We look for the biaxial strain in the (10-10) plane at which ZnS (P6_3mc) has a mean nearest-neighbour distance of 2.3123 Å. A result within 0.0008 Å of this counts as a match. All runs use LDA in SIESTA 5.4.2. Only the following settings are open to us for calculations: -0.8, 0, +0.8 and +1.6 %. Any answer must come from one of these.

The first run, at 0 %, gives 2.3086 Å. At this point the result is too low. Here a basic fact helps us: stretching a crystal usually moves its atoms apart. Following it, we choose +1.6 % for the next run and obtain 2.3158 Å. If we draw a straight line through the last two results, it meets the target at roughly +0.82 %. We take the closest available setting, +0.8 %, and get 2.3124 Å. Because this is within the tolerance, the search is finished after three runs.